Goal: find the biaxial strain in the (100) plane at which the density of HfTi3N4 (P4/mmm) reaches 7.52 g/cm³, within 0.02 g/cm³. Calculations with MACE-MPA-0 in MACE. Runs are possible only at -1.5, 0, +1.5 and +3 %.

First run at -1.5 % gives 7.82 g/cm³.

As stretching a crystal usually lowers its density, a value that is too high calls for a step toward 0 %. That run gives 7.67 g/cm³.

Drawing a line through the last two results gives about +1.5 %. At +1.5 % the result is 7.52 g/cm³.

Close enough to the target of 7.52 g/cm³. Search finished.